## Searching crystals of space group P6/mmm for a chosen maximum zone-centre phonon frequency without LO shift

Out of 12 crystals of space group P6/mmm, one with a maximum zone-centre phonon frequency without LO shift of 330.67 cm⁻¹ is sought, within 20.00 cm⁻¹. Each candidate is calculated in turn with MACE-MPA-0 in MACE. The table below gives the mean atomic mass of each candidate, known in advance.

| candidate | mean atomic mass (u) |
|---|---|
| ZrCo6Si6 | 47.2 |
| GaIr3Ge2 | 131.9 |
| LaAl3Ag2 | 72.6 |
| LaYRu6Sn4 | 109.1 |
| MgCo6Sn6 | 83.9 |
| YIr5 | 175.0 |
| BaLi5 | 28.7 |
| CrB2 | 24.5 |
| CoCu2Ag | 73.5 |
| MgB2 | 15.3 |
| SrGa2 | 75.7 |
| ScB2 | 22.2 |

The search relies on a trend seen in earlier results for crystals of space group P6/mmm. Those with a higher mean atomic mass mostly have a lower maximum zone-centre phonon frequency without LO shift.

SrGa2 is calculated first. The result is 185.68 cm⁻¹.

The value lies below the target, so the next candidate needs a lower mean atomic mass. ZrCo6Si6, with 47.2 u, gives 418.29 cm⁻¹.

A straight line through the last two results puts the target at a mean atomic mass of about 57.9 u. Of the remaining candidates, LaAl3Ag2 comes nearest, with 72.6 u, and gives 320.18 cm⁻¹.

This crystal is the one that was looked for, and the search ends after three runs.